The aim is to find, among 8 films with (110) faces, one with an ionisation energy of 5.45 eV, to within 0.10 eV. Candidates are calculated one after another with optB88-vdW, using SIESTA. Structural relaxation was done first, with PBEsol, and the calculations here were run on the resulting structures. Here are the band gaps of all candidates, taken from earlier calculations.

```
candidate        crystal structure                   film  band gap (eV)
ZnSnSb2(110)                 I-42d                  4.4 Å           0.53
MgCdTe2(110)                 I-42d                  6.9 Å           2.12
Ca2Ti2MnO8(110)               C2/m                 15.6 Å           1.74
Ta2O5(110)                    Cmmm                 11.1 Å           2.28
Sc3Al2N5(110)               I4/mmm                  4.3 Å           1.31
InN(110)               zinc blende                  5.3 Å           0.61
SiO2(110)                        –  9 Å, O at the surface           3.56
TaGaO4(110)               I4_1/amd                  9.1 Å           3.36
```

In previous results for films with (110) faces, the ionisation energy is mostly higher when the band gap is larger. That trend guides which candidate to try.

For Sc3Al2N5(110), the first candidate, the result is 3.59 eV. The result is too low. We move to a crystal with a larger band gap, TaGaO4(110) (3.36 eV), which gives 7.75 eV. Through the last two results a straight line suggests a band gap near 2.23 eV. Ta2O5(110), at 2.28 eV, is the nearest of the remaining candidates and gives 6.49 eV. The linear estimate from the last two results is a band gap of about 1.39 eV. The closest remaining candidate is Ca2Ti2MnO8(110) (1.74 eV). It gives 5.46 eV. So this crystal meets the target 5.45 eV, and no further candidates need to be checked.